For CaTe (rock salt), a volume per atom of 30.024 Å³ is wanted, with a tolerance of 0.090 Å³. The biaxial strain in the (001) plane is changed from run to run, and the volume per atom is calculated each time with PBEsol in VASP 6.6.1. Runs are restricted to a fixed set of settings, namely -3.6, -2.4, -1.2 and 0 %.

A value of 31.250 Å³ is found in the first run, which is made at 0 %.

The result obtained so far is too high. This can be corrected by using the fact that stretching a crystal usually gives it more volume. On that basis −2.4 % is chosen, giving 29.980 Å³.

The required accuracy has been reached, and the search is finished with two runs.

For exactly 30.024 Å³, a setting of about −2.32 % would be needed, if the runs are interpolated.